Which of 11 crystals of space group R-3m that contain copper has a formation energy of 0.302 eV/atom, within 0.060 eV/atom? I calculated the formation energy with r2SCAN in GPAW, one candidate at a time. The following table shows, for every candidate, the mean nearest-neighbour distance known from earlier calculations.

```
candidate  mean nearest-neighbour distance (Å)
Cu3AgO2                                 1.9003
CuMo                                    2.6566
CoCuO2                                  1.8657
Cu2H3BrO3                               1.3470
CuSn                                    2.7475
AlCu                                    2.5926
TaCu                                    2.7835
LaCuO2                                  1.9678
CuAg                                    2.7122
Cu2H3ClO3                               1.3328
Li7Cu2N3                                1.9829
```

For crystals of space group R-3m that contain copper, earlier results indicate that a larger mean nearest-neighbour distance mostly goes with a higher formation energy, and I chose the candidates with this in mind.

A first run for AlCu gives -0.123 eV/atom.

Since the result is too low, the next candidate has a larger mean nearest-neighbour distance. I chose TaCu (2.7835 Å), which gives 0.306 eV/atom.

I therefore take this crystal as the answer to the search, after two runs in total.